Here, 16 crystals of four elements are candidates. One of them should have an effective hole mass of 1.820 mₑ, within 0.090 mₑ. The candidates are calculated one by one with HSE06+D3, using VASP. Values of band gap from earlier calculations are available for all candidates. They are shown here.

\begin{tabular}{lrr}
\hline
candidate & structure & band gap (eV) \\
\hline
TeH5C5N3 & P-1 & 2.000 \\
H15C14SO & P-1 & 1.585 \\
TiAs2O6F2 & P-3m1 & 4.285 \\
TiN2O6F2 & P-3m1 & 3.010 \\
H2C4NO & P2\_1/c & 4.162 \\
TiP2O6F2 & P-3m1 & 4.128 \\
H4SeCN2 & Pmc2\_1 & 4.030 \\
In2Sb2SeS & Pm & 1.486 \\
In4Sb4SeS3 & Cm & 1.485 \\
H4CSN2 & P2\_1/c & 5.562 \\
H4CSN2 & P-42\_1m & 4.942 \\
H2SeC4N & P2\_1/c & 3.722 \\
In4Sb4Se3S & Cm & 1.454 \\
Sb6Te3Se4S2 & P-1 & 1.166 \\
H4CN2O & P-42\_1m & 6.692 \\
H4SeCN2 & P-42\_1m & 4.503 \\
\hline
\end{tabular}

Earlier results are available for crystals of four elements. They show that those with a larger band gap mostly have a larger effective hole mass, and the candidates are chosen accordingly.

A first calculation is made for H4SeCN2 (P-42_1m). It gives 2.230 mₑ.

This is too high. So a crystal with a smaller band gap is taken next: H2SeC4N, with 3.722 eV. It gives 3.076 mₑ.

The result for H2SeC4N moved away from the target. This goes against the rule of thumb. So the band gap is not all that counts. The search is continued. As the result exceeds the target, the search moves to a smaller band gap. The next candidate, TeH5C5N3 (2.000 eV), yields 1.860 mₑ.

This crystal is accordingly the one looked for, and no further crystals are examined.